This search goes through 13 crystals that contain arsenic to find one whose basal-plane lattice thermal conductivity at 300 K is 53 W/(m K), within 2 W/(m K). Candidates are run one at a time with PET-OMat-S in UPET 0.3.1. Earlier calculations give the Debye temperature of each candidate, listed in the table below.

```
candidate   structure  elastic Debye temperature (K)
Al7As6P           R3m                         400.57
Al3AsP2         P-4m2                         472.25
GaAs         wurtzite                         314.18
GaIn2As3        I-4m2                         251.16
AlGa2AsP2       I-4m2                         402.91
Al3AsP2          P3m1                         474.07
Al3As2P         I-4m2                         422.88
B5SbAs3P          R3m                         631.73
CaAs2O6         P-31m                         538.78
Ga2InSbAs2       P3m1                         240.40
Al4CdAs4Te        R3m                         305.72
Al2InAsP2       I-4m2                         377.12
CaMg2As2        P-3m1                         372.20
```

In earlier results for crystals that contain arsenic, the basal-plane lattice thermal conductivity at 300 K has mostly been higher where the Debye temperature is higher, so the Debye temperature serves as a guide for picking candidates.

Our first calculation, for B5SbAs3P, gives a basal-plane lattice thermal conductivity at 300 K of 253 W/(m K).

That is too high, so the next candidate has a lower Debye temperature: Al4CdAs4Te, with 305.72 K. It gives 11 W/(m K).

The linear estimate from the last two results is a Debye temperature of about 362.30 K. We take CaMg2As2, the nearest candidate left with 372.20 K, and obtain 6 W/(m K).

The result for CaMg2As2 does not follow the rule of thumb and moves away from the target. We keep in mind that the Debye temperature is not the only factor and go on. Since the value is too low, we pick Al3AsP2 (P3m1), whose Debye temperature is higher at 474.07 K. The calculation gives 54 W/(m K).

This crystal therefore meets the target of 53 W/(m K), and the search is complete after four runs.